**Finding the biaxial strain in the (0001) plane that gives Au5Sb (R32) a chosen mean nearest-neighbour distance**

The aim here is to find the biaxial strain in the (0001) plane at which the mean nearest-neighbour distance of Au5Sb (R32) reaches 2.9008 Å, to within 0.0020 Å. This was done with calculations using PBEsol in Quantum ESPRESSO. It should be said that runs could only be carried out at -1.6, -0.8, +0.8 and +1.6 %, and no intermediate settings were considered.

I started at +1.6 %, which gives 2.8591 Å. The first run used the setting at one end of the available range, and the value it gave was too low. This meant that only the settings on one side of it were left to try, so the next run used +0.8 %, which gave 2.8697 Å.

The last two runs, joined by a straight line, point to about -1.55 %. At -1.6 %, the closest setting to that, the value is 2.8998 Å. This is close enough to 2.9008 Å to meet the tolerance, and so the search ended.